## Picking a crystal by its change in volume per atom: a look at bismuth-doped crystals that contain sulfur

Which of 13 bismuth-doped crystals that contain sulfur has a change in volume per atom of 2.223 %, within 0.200 %? To find out, we calculate the change in volume per atom with r2SCAN in the unnamed plane-wave code, one candidate at a time. The table below collects the distance to the site's neighbours of each candidate, taken from earlier calculations.

```
candidate,crystal structure,defect,mean distance to neighbours (Å)
Pb5Se3S2,C2/m,"Bi-doped, cell of 30 atoms",2.9337
KAuS,Cmcm,"Bi-doped, cell of 24 atoms",2.6552
Cu2ZnSnS4,I-42m,"Bi-doped, cell of 32 atoms",2.6701
AlCuHg2S4,I-4,"Bi-doped, cell of 40 atoms",2.7723
Pb7Se2S5,P-1,"Bi-doped, cell of 28 atoms",2.9078
Zn3TeSeS,P3m1,"Bi-doped, cell of 36 atoms",2.6846
Re3SnTe4S4,R3m,"Bi-doped, cell of 48 atoms",2.9063
AgCSN,C2/c,"Bi-doped, cell of 32 atoms",2.2411
CoNi2S4,spinel,"Bi-doped, cell of 28 atoms",2.5669
Mg2InCuS4,I-42m,"Bi-doped, cell of 32 atoms",2.7383
Cd4Te3S,Pmm2,"Bi-doped, cell of 32 atoms",2.8297
Cu2SiS3,Cc,"Bi-doped, cell of 36 atoms",2.6438
Y2CdS4,spinel,"Bi-doped, cell of 28 atoms",2.6972
```

Previous results give us a rule of thumb for bismuth-doped crystals that contain sulfur. When their distance to the site's neighbours is larger, their change in volume per atom is mostly smaller, and this guides the choice.

Our first calculation, for Bi-doped Cd4Te3S, gives 0.304 %. Since the value falls short, we look for a smaller distance to the site's neighbours and choose Bi-doped Zn3TeSeS, with 2.6846 Å. Its result is 2.626 %. The last two results, joined by a straight line, reach the target at a distance to the site's neighbours of about 2.7098 Å. Among the remaining crystals, Bi-doped Y2CdS4 is nearest with 2.6972 Å, giving 1.987 %. Here the search runs out of options. The results and the rule behind the search agree that the distance to the site's neighbours should lie between 2.6846 Å and 2.6972 Å, and no candidate we have not yet tried comes within those bounds. For comparison, Bi-doped Y2CdS4 got closest, at 1.987 %.